We look for the pressure at which the lattice parameter c of LiInO2 (P4/mmm) reaches 2.8797 Å, within 0.0060 Å, using rev-vdW-DF2 in VASP. We can run at 0, 5, 10, 15 and 20 GPa only.

Starting at 0 GPa, the calculation yields 2.9164 Å. Next comes 5 GPa, chosen because pressure usually shortens the lattice parameters and the value so far is too high. This run gives 2.8803 Å. That is close enough to the target of 2.8797 Å, and the search stops here.